# Matching a target density of Co3Pd2PtO6 (C2/m) through adjustment of the pressure

The question considered here is which pressure brings the density of Co3Pd2PtO6 (C2/m) to 9.50 g/cm³, to within 0.02 g/cm³. It is answered by calculations in UPET with PET-OMAD-S. Runs were possible at 0, 2.5, 5 and 10 GPa only, and the discussion below is confined to these settings.

At 0 GPa, the initial calculation yields a value of 9.36 g/cm³. At 2.5 GPa, the calculation gives 9.46 g/cm³. This setting was selected because the preceding value was too low and because pressure raises the density.

Proceeding in the same direction, as the last step was insufficient, the next run at 5 GPa yields 9.56 g/cm³. It follows that none of the available settings satisfies the criterion. The target of 9.50 g/cm³ lies between the values obtained at 2.5 GPa and 5 GPa, two neighbouring settings, but each deviates by more than the tolerance. The smaller deviation belongs to 2.5 GPa, at 9.46 g/cm³. By linear interpolation, the target would be reached at approximately 3.5 GPa.